Search among crystals of space group P2_1 that contain oxygen for a set band gap

Task: find which of 14 crystals of space group P2_1 that contain oxygen has a band gap of 3.59 eV, within 0.20 eV. The band gap is calculated for one candidate at a time, with r2SCAN in GPAW 26.7.0.

Known mean atomic mass for all candidates:

| candidate | mean atomic mass (u) |
|---|---|
| WMoO6 | 47.0 |
| SiGeN2O | 28.9 |
| AlPO4 | 20.3 |
| SiGeSn2O8 | 38.8 |
| VPb2Se2ClO8 | 56.2 |
| SiGeAs2O | 53.3 |
| TiSiN2O | 24.0 |
| SiGeP2O | 35.7 |
| ZrSiO4 | 30.6 |
| SiCO4 | 17.3 |
| ZrHfSn2O8 | 52.9 |
| HfTiO4 | 48.4 |
| ZrHfO4 | 55.6 |
| SiO2 | 20.0 |

Earlier results on crystals of space group P2_1 that contain oxygen are used here. In that group, the band gap is mostly smaller where the mean atomic mass is higher.

The first run is on VPb2Se2ClO8. It gives 1.53 eV.

The result is below target. We move to a lower mean atomic mass and pick SiGeSn2O8 (38.8 u). Result: 2.25 eV.

Too low. Next is a crystal with a lower mean atomic mass: SiGeN2O, at 28.9 u. It gives 4.52 eV.

The last two results, on a straight line, point to a mean atomic mass of about 33.0 u. ZrSiO4 (30.6 u) is nearest and gives 2.95 eV.

Search closed. Based on the results so far and the search rule, the target crystal should have a mean atomic mass between 28.9 u and 30.6 u. No untried candidate falls in that range. The closest result was that of ZrSiO4, at 2.95 eV.